Let me now determine at which pressure the band gap of Zn2GeSnN4 (Pc) equals 0.849 eV to within 0.009 eV. I calculate it with PBE, running the unnamed code. I can only run the calculation at 0, 2.5, 5 and 7.5 GPa, so I will restrict the search to these settings.

Starting at 0 GPa, I find 0.782 eV. Since the first run sat at the edge of the range and fell short, I can only move in one direction. I take 2.5 GPa and obtain 0.845 eV. The result lies within the tolerance of the target, so I am done after two runs.